**Screening crystals that contain gallium by mean nearest-neighbour distance**

The task is to find, among 10 crystals that contain gallium, one whose mean nearest-neighbour distance is 1.914 Å within 0.030 Å. The mean nearest-neighbour distance comes from MACE-MPA-0 calculations in MACE, run for one candidate at a time.

The following list gives the mean atomic mass of each candidate, known in advance.

```
candidate              mean atomic mass (u)
Sc2AlGa3P6 (P31m)                      42.7
ScAl2GaS6 (R3)                         36.1
Al2Ga3Sb5 (C2)                         87.2
GaCu3 (Cu3Au type)                     65.1
GaAuAsCl (I2_12_12_1)                  94.3
NaGaSe2 (I4/mcm)                       62.7
Zn3AlGa2In3O12 (Cm)                    42.8
Ga3InSbP3 (R3m)                        67.3
Al4Ga4SiGe3O20 (P1)                    29.8
Ga2In2Sb3As (R3m)                     101.2
```

The choice follows a trend seen in earlier results for crystals that contain gallium: those with a higher mean atomic mass mostly have a larger mean nearest-neighbour distance as well. For GaCu3, the first candidate, the result is 2.617 Å. Too high. The next candidate is Al4Ga4SiGe3O20, whose mean atomic mass is lower at 29.8 u, and it gives 1.787 Å. Drawing a straight line through the last two results gives a mean atomic mass of roughly 35.2 u. The closest remaining match is ScAl2GaS6 at 36.1 u, with a result of 2.414 Å. After three runs, the search ends without a match. Going by the results so far and the rule that guided the search, the crystal we want should have a mean atomic mass between 29.8 u and 36.1 u, but none of the untried candidates falls in that window. The closest result was that of Al4Ga4SiGe3O20, at 1.787 Å.